Looking for a crystal with a chosen minimum optical phonon frequency among crystals with the half-Heusler structure that contain silicon

I tried to identify which of 11 crystals with the half-Heusler structure that contain silicon has a minimum optical phonon frequency matching 144.7 cm⁻¹ within 7.0 cm⁻¹. For this I ran SevenNet-l3i5 calculations in SevenNet, one candidate at a time.

The table below lists the volume per atom of each candidate, taken from earlier calculations.

```
candidate  volume per atom (Å³)
MnAuSi                    18.54
TaCoSi                    15.10
MnPtSi                    16.98
TiCoSi                    14.20
CdPtSi                    19.46
TiNiSi                    14.31
RuSiGe                    16.23
RuMoSi                    16.08
PtIrSi                    15.43
ZnPtSi                    16.96
LiPtSi                    15.67
```

My choice was guided by a trend in earlier results for crystals with the half-Heusler structure that contain silicon: those with a larger volume per atom mostly have a lower minimum optical phonon frequency.

The first candidate I calculated was LiPtSi, and its minimum optical phonon frequency came out as 227.9 cm⁻¹. Since the result was above the target, I moved to a larger volume per atom and tried MnPtSi (16.98 Å³), which gave 135.0 cm⁻¹. I drew a straight line through my last two results, which reaches the target at a volume per atom of roughly 16.84 Å³. I therefore chose ZnPtSi, whose volume per atom is 16.96 Å³, and got 148.5 cm⁻¹. I took this crystal as the answer, having made three runs.